Search over biaxial strain in the (001) plane for a target density of Fe2Pd3Pt3 (P4mm)

Using UPET 0.3.1 with PET-OMat-S, we change the biaxial strain in the (001) plane for Fe2Pd3Pt3 (P4mm) until its density lies within 0.01 g/cm³ of 14.45 g/cm³. Calculations are limited to the settings -2.25, -1.5, -0.75 and 0 %.

At -0.75 %, the first result is 14.35 g/cm³.

So far the result is too low, and stretching a crystal usually lowers its density. The search therefore moves to -1.5 % and obtains 14.45 g/cm³.

That meets the target 14.45 g/cm³ within the tolerance. Search complete after two runs.